Which of the 15 crystals that contain oxygen has a volume per atom of 13.592 Å³, within 0.200 Å³, is found by calculating candidates in turn with SevenNet-l3i5+D3(BJ) in SevenNet 0.13.0. The mean atomic mass is already known for each candidate and is listed below.

```
candidate   structure  mean atomic mass (u)
GeC3O8             C2                  19.7
SrSnO3         I4/mcm                  50.9
BaCaZrTiO6      F-43m                  41.2
BaCaTi2O6         R3m                  36.9
La2TeO2        I4/mmm                  87.5
ScAgO2            R3m                  46.2
NdLu2YO6          R32                  67.9
BaHfAl2O6         R32                  46.6
BaAl2SnO6         R32                  40.6
Al2O3            R-3c                  20.4
HfZnO3           C2/m                  58.4
Li8PbO6           R-3                  23.9
Hf2GeSnO8        Immm                  56.4
AlPO4             I-4                  20.3
BaSrHf2O6        Pmm2                  67.8
```

The choice is guided by earlier results for crystals that contain oxygen: in these, a higher mean atomic mass mostly comes with a larger volume per atom. We start with BaCaTi2O6. The result is 12.408 Å³. Too low, so a higher mean atomic mass is chosen: ScAgO2, at 46.2 u. Result: 13.232 Å³. Fitting a straight line to the last two results gives a mean atomic mass of roughly 50.3 u. Of those left, SrSnO3 (50.9 u) is nearest, and its value is 13.504 Å³. The tolerance is met, and the search ends with this crystal.